Searching gallium-doped crystals for a given substitution energy

This part of the data set asks which of 12 gallium-doped crystals has a substitution energy of 1.63 eV, within 0.09 eV. The substitution energy is calculated for one candidate at a time with PBEsol in VASP.

Earlier calculations give the distance to the site's neighbours for every candidate, as shown in the following table.

```
candidate	crystal structure	defect	mean distance to neighbours (Å)
Si13Ge3	Cm	Ga-doped, cell of 32 atoms	2.40
Pb5Se4S	R-3m	Ga-doped, cell of 30 atoms	2.85
Hf2SnC	P6_3/mmc	Ga-doped, cell of 32 atoms	3.15
AlBSb2	R3m	Ga-doped, cell of 28 atoms	2.57
FeCo2Ni	P4/mmm	Ga-doped, cell of 32 atoms	2.49
AlIn2Sb3	I-4m2	Ga-doped, cell of 30 atoms	2.68
SiGe5N8	I-4	Ga-doped, cell of 28 atoms	1.91
AlP	zinc blende	Ga-doped, cell of 32 atoms	2.36
C	Ia-3	Ga-doped, cell of 32 atoms	1.87
HfGeO4	I4_1/a	Ga-doped, cell of 24 atoms	1.86
YAl2Ge2	P-3m1	Ga-doped, cell of 30 atoms	2.52
Co9S8	Fm-3m	Ga-doped, cell of 34 atoms	2.45
```

Among gallium-doped crystals, earlier results suggest that the substitution energy mostly falls as the distance to the site's neighbours rises. The search uses this to choose the next candidate.

For the first candidate, Ga-doped YAl2Ge2, the calculation gives 0.07 eV. Too low, so the next choice is Ga-doped AlP, whose distance to the site's neighbours is smaller (2.36 Å). The result is 0.36 eV. To bring the result up, the search picks a crystal with a smaller distance to the site's neighbours: Ga-doped SiGe5N8 (1.91 Å). It gives 0.66 eV. That is below the target. The next candidate therefore has a smaller distance to the site's neighbours: Ga-doped HfGeO4, at 1.86 Å, which gives 1.63 eV. This is the crystal that was looked for, found after four runs.